Task: find the biaxial strain in the (11-20) plane at which AlGa2N3 (P3m1) has a band gap of 3.56 eV, within 0.02 eV. The runs use HSE06@PBE in GPAW 26.7.0. Before these calculations, the structures were relaxed with PBEsol. The choice of setting is limited to -1, 0, +1 and +2 %.

First run: 0 %. Result: 3.77 eV. This is above the target. With only one run, the direction is unclear. So we also run at +1 %. The result is 3.57 eV. The result is close enough to 3.56 eV. The search ends after two runs.